## Li2TaNbO6 (R3): biaxial strain in the (0001) plane required for a target volume per atom

The aim is the biaxial strain in the (0001) plane that brings the volume per atom of Li2TaNbO6 (R3) to 10.67 Å³, within 0.03 Å³. Calculations with PET-MAD-S 1.6 in UPET 0.3.1 answer this. Computations were restricted to 0, +0.8, +1.6 and +2.4 %.

We start at +2.4 %, which gives 10.87 Å³. The result is too high. It is known that stretching a crystal usually gives it more volume, which points to +1.6 %. The run at +1.6 % gives 10.75 Å³. From a straight line through the last two results, the target lies at about +1.07 %. We run at +0.8 %, the nearest setting available, and obtain 10.62 Å³. Neither +0.8 % nor +1.6 %, which are neighbours among the available settings, gives a result within tolerance, although the target 10.67 Å³ lies between their results. Of the two, +0.8 % is closer, with 10.62 Å³. A linear estimate places the target at about +1.11 %.

The following table collects all runs from the preceding description, in the order in which they were made.

```
strain (%),volume per atom (Å³)
2.4,10.87
1.6,10.75
0.8,10.62
```